Target: a mean nearest-neighbour distance of 2.095 Å, within 0.030 Å. Candidates: 11 crystals of three elements. Method: PET-OMat-S in UPET 0.3.1, one candidate per run. The mean atomic mass of each candidate is already known and is listed below.

```
candidate  structure  mean atomic mass (u)
Mn3FePt12     P4/mmm                160.10
ScIn2N3        P-3m1                 52.77
Sc2AlN3         Cmcm                 26.49
CoCuPt2          R3m                128.16
TiCrN2         Fd-3m                 31.97
Ti2Al3Co3      P-4m2                 44.18
HfTaN             Pm                124.48
Nb2CN         P4/mmm                 52.96
Co3Si2Ge        Cmmm                 50.93
GaIn3O6           Pm                 51.02
YNiIr           Pma2                113.27
```

For crystals of three elements, earlier results indicate that a higher mean atomic mass mostly goes with a larger mean nearest-neighbour distance. The next candidate is chosen on this basis.

The first candidate is HfTaN. Its mean nearest-neighbour distance comes out as 2.189 Å. Since the value is above the target, YNiIr is chosen next for its lower mean atomic mass of 113.27 u. It yields 2.710 Å. For YNiIr, the value shifted in the wrong direction. The mean atomic mass therefore does not determine the result alone, and further candidates are needed. Since the value is above the target, Sc2AlN3 is chosen next for its lower mean atomic mass of 26.49 u. It yields 2.097 Å. This crystal is the one sought, and the search ends.